Target: an ionisation energy of 5.191 eV ± 0.005 eV for ZnTe (zinc blende). Parameter varied: thickness of a film with (110) faces. Method: PBE, VASP. The available settings are limited to 4.4, 8.7, 13.1 and 17.5 Å, and each run uses one of these.

First setting: 4.4 Å. Result: 5.404 eV.

The first run used an end setting of the range and its result was too high, so only settings on one side remain. The next is 13.1 Å, which gives 5.189 eV. The result agrees with the target of 5.191 eV to within the tolerance, so the search is complete after two runs.